### Which biaxial strain in the (100) plane gives Co3Ag3Sn2 (Pmm2) the strain normal to the plane we want?

Calculations with PET-OMat-S, run in UPET 0.3.1, are used here to find the biaxial strain in the (100) plane that brings the strain normal to the plane of Co3Ag3Sn2 (Pmm2) to 1.2 % within 0.2 %. Here the choice is restricted: a run can be set up at -2, -1, +1 and +2 %, but nowhere else.

To begin with, a calculation at +1 % yields -1.0 %. It is well established that a crystal that is stretched in a plane usually gets thinner across it. Given that the current value is too low, -2 % is the natural next choice, and it yields 2.1 %. The last two points, joined by a straight line, suggest about -1.1 %. Taking the nearest setting, -1 %, the result is 1.1 %. That is within the tolerance, so the search ends after three runs.